Finding the thickness of a film with (001) faces at which PtRu2 (Immm) reaches a set surface energy

Aim: find the thickness of a film with (001) faces at which the surface energy of PtRu2 (Immm) reaches 3.160 J/m², within 0.003 J/m². Calculations with PBE in VASP answer this. The available settings are 4.1, 8.3, 12.4 and 16.5 Å. No other setting can be run.

At 12.4 Å, the first run gives 3.154 J/m². This is too low. The direction is not yet known, so a second run is made at 4.1 Å. It gives 2.936 J/m². This moved away from the target. Going the other way, to 16.5 Å, gives 3.161 J/m². This matches 3.160 J/m² within the tolerance. The search stops after three runs.